The task is to find the biaxial strain in its plane at which Tl2ICl (single layer) has a mean nearest-neighbour distance of 3.1233 Å, to within 0.0050 Å. The mean nearest-neighbour distance is calculated with PBE in VASP 6.6.1. The available settings are 0, +1.5, +3 and +6 %, and no other values can be run.

A first run is made at 0 %, and it gives 3.1482 Å.

Next comes +1.5 %, which gives 3.1229 Å. It is chosen because the first run, made at the extreme setting, gave a value that was too high, so only settings on the opposite side are left to try.

Since this value lies within the tolerance, no further run is needed.